Finding a crystal with the wanted band gap among crystals that contain nitrogen

We have 12 crystals that contain nitrogen and want the one whose band gap is 2.067 eV, give or take 0.100 eV. Using HSE06 in VASP 6.6.1, we compute the band gap candidate by candidate. For the structures, we relied on a prior relaxation with r2SCAN. For each candidate we already know the mean atomic mass, shown in the table below.

```json
[
  {"candidate": "ScInN2", "structure": "Amm2", "mean atomic mass (u)": 47},
  {"candidate": "AlGaIn2N4", "structure": "I-4", "mean atomic mass (u)": 48},
  {"candidate": "Ba2AuN", "structure": "R3m", "mean atomic mass (u)": 121},
  {"candidate": "In6AsN5", "structure": "P31m", "mean atomic mass (u)": 69},
  {"candidate": "Sc2In2N3F3", "structure": "C2", "mean atomic mass (u)": 42},
  {"candidate": "Y6ScGaN8", "structure": "R-3m", "mean atomic mass (u)": 48},
  {"candidate": "ScGaIn2N4", "structure": "Pm", "mean atomic mass (u)": 50},
  {"candidate": "YSc4InN6", "structure": "C2/m", "mean atomic mass (u)": 39},
  {"candidate": "Zr2Mo2C3N", "structure": "R-3m", "mean atomic mass (u)": 53},
  {"candidate": "AlB4N5", "structure": "R3m", "mean atomic mass (u)": 14},
  {"candidate": "ZrHfN2O", "structure": "Cm", "mean atomic mass (u)": 63},
  {"candidate": "Al4In6As2P7N", "structure": "Pm", "mean atomic mass (u)": 59}
]
```

The choice is guided by earlier results for crystals that contain nitrogen, in which those with a higher mean atomic mass mostly have a smaller band gap. First up is Ba2AuN, with a band gap of 1.399 eV. Below the target, so we choose In6AsN5, whose mean atomic mass of 69 u is lower, and obtain 0.378 eV. In6AsN5 does not follow the rule of thumb, as its result lies further from the target. So the mean atomic mass alone does not settle it, and we continue. Since the result is below the target, we pick Sc2In2N3F3, with a lower mean atomic mass of 42 u. Result: 2.917 eV. Drawing a straight line through the two latest results, we expect the target near a mean atomic mass of 51 u. We take ScGaIn2N4 (50 u) and get 2.034 eV. This crystal meets the target, and we stop after four runs.